Among 8 crystals that contain germanium, the one with a minimum direct gap of 1.10 eV, within 0.10 eV, was sought. The minimum direct gap was calculated for one candidate at a time with PBEsol in VASP.

Earlier calculations have provided the mean nearest-neighbour distance for each candidate. These values are given below.

```
candidate          mean nearest-neighbour distance (Å)
Hf2TiGeO8 (P2)                                   1.927
Zr4GeO10 (I4/mmm)                                2.168
SiGe4 (R-3m)                                     2.419
Ge3SnTe4 (Pm)                                    2.861
SiGeO4 (P6_3)                                    1.638
Si5Ge7 (Pm)                                      2.388
ZrSiGe2O8 (Cmmm)                                 1.867
TiGe4SnO8 (P2/m)                                 1.977
```

For crystals that contain germanium, earlier results indicate that the minimum direct gap is mostly smaller where the mean nearest-neighbour distance is larger. This was taken into account when the candidates were chosen.

1. The calculation for Hf2TiGeO8, taken first, gave 3.09 eV.
2. As the value exceeded the target, SiGe4, whose mean nearest-neighbour distance is larger at 2.419 Å, was calculated next and gave 0.29 eV.
3. A straight line through the last two results indicates a mean nearest-neighbour distance near 2.277 Å. Among those left, Zr4GeO10 (2.168 Å) is nearest and gave 0.55 eV.
4. A crystal with a smaller mean nearest-neighbour distance was needed after this low value, and TiGe4SnO8, at 1.977 Å, was calculated, giving 0.96 eV.

A mean nearest-neighbour distance between 1.927 Å and 1.977 Å was indicated for the wanted crystal by the results obtained so far and by the rule that guided the search. No remaining candidate has a mean nearest-neighbour distance within that range, and the search was concluded with no crystal found after four runs. The closest value among the crystals examined was 0.96 eV, for TiGe4SnO8.